Which thickness of a film with (110) faces gives NiSi2 (fluorite) a surface energy of 1.101 J/m², within 0.001 J/m², is determined here by calculations with PBE in the unnamed plane-wave code. Runs could be performed at 5.8, 9.6, 13.5 and 17.3 Å and at no other settings.

To begin with, a run at 5.8 Å gives 1.262 J/m². With the first run placed at the extreme end of the range and its result too high, the search could only move in one direction. 13.5 Å was therefore tried next, giving 1.103 J/m².

Although the last step moved in the right direction, it fell short, and a run further on at 17.3 Å gives 1.101 J/m². The result falls within the tolerance, which concluded the search.

Below, each of the runs described in this section is listed in the order in which it was made.

```json
[
  {"thickness (Å)": 5.8, "surface energy (J/m²)": 1.262},
  {"thickness (Å)": 13.5, "surface energy (J/m²)": 1.103},
  {"thickness (Å)": 17.3, "surface energy (J/m²)": 1.101}
]
```